The question was at which biaxial strain in the (010) plane the density of In2Co3Pd3Bi2 (Pmm2) would reach 9.88 g/cm³, within 0.02 g/cm³, and we answered it with PET-OMat-S calculations in UPET 0.3.1. Only the settings -1, 0, +1 and +2 % are admissible for the calculations.

We started at 0 % and got 10.16 g/cm³. At this point the value was too high. We knew that stretching a crystal usually lowers its density, so we moved to +2 %, which gave 9.88 g/cm³. That was within the tolerance, so we stopped there.